For HfS2 (CdI2 type), the biaxial strain in the (0001) plane is sought at which its density comes to 6.271 g/cm³, within 0.010 g/cm³, by means of PBE+D3(BJ) calculations performed with VASP 6.6.1. Calculations are available only at -1.5, -1, -0.5 and 0 %, so the answer can be given only in terms of these settings.

The search begins at 0 %, where the calculation yields 6.242 g/cm³.

The value obtained so far is too low, and since stretching a crystal usually lowers its density, the next run was placed at -0.5 %, which gave 6.293 g/cm³. At this point the search stops without success. The results for -0.5 % and 0 % enclose the target of 6.271 g/cm³, yet these neighbouring settings both miss the tolerance. Of the two, -0.5 % comes closest with 6.293 g/cm³, and a linear estimate between them puts the target at approximately -0.28 %.